This search covers 10 crystals that contain germanium. The target effective hole mass is 0.70 mₑ, within 0.06 mₑ. Candidates are calculated one after the other with rVV10 in the unnamed plane-wave code.

Known values of band gap from earlier calculations are given in the table for each candidate.

```json
[
  {"candidate": "Sc2GeSb2Te7 (P3m1)", "band gap (eV)": 0.45},
  {"candidate": "GeSn3O4 (P4mm)", "band gap (eV)": 0.71},
  {"candidate": "MgHfGe2O5 (P3m1)", "band gap (eV)": 0.78},
  {"candidate": "Ge7SnS8 (Cm)", "band gap (eV)": 1.27},
  {"candidate": "Sc2Ge2Se3S2 (P-3m1)", "band gap (eV)": 0.87},
  {"candidate": "Sc2GeTe2S2 (R3m)", "band gap (eV)": 0.40},
  {"candidate": "GeSn2Pb5Te2Se6 (Cm)", "band gap (eV)": 0.70},
  {"candidate": "ScGeSnSbSe2S3 (P3m1)", "band gap (eV)": 0.61},
  {"candidate": "SiGe (P3m1)", "band gap (eV)": 0.49},
  {"candidate": "ZnGeO2 (P2_1/m)", "band gap (eV)": 1.04}
]
```

Among crystals that contain germanium, a larger band gap mostly goes with a larger effective hole mass, according to earlier results. We use this to choose the next candidate. The first candidate, ZnGeO2, gives 1.26 mₑ. This is too high. The next choice is Sc2Ge2Se3S2, whose band gap is smaller, at 0.87 eV. It gives 0.67 mₑ. This is the crystal we were looking for. No further candidate is needed.